Choosing pressure to set the minimum optical phonon frequency of K3IO (Pm-3m)

The aim is to find the pressure at which K3IO (Pm-3m) has a minimum optical phonon frequency of 80.2 cm⁻¹, to within 0.9 cm⁻¹. I use PBEsol in VASP. Runs are available at 0, 2, 4 and 6 GPa and at no other settings.

Run one, at 0 GPa: 67.5 cm⁻¹.

My first run used the setting at one end of the range, and its result came out too low. That leaves only settings on one side, so I ran 4 GPa next, which gives 84.6 cm⁻¹.

The target lies between the results at 0 GPa and 4 GPa, so I run 2 GPa, between them. It gives 79.7 cm⁻¹.

It matches the target of 80.2 cm⁻¹ within the tolerance. Search complete.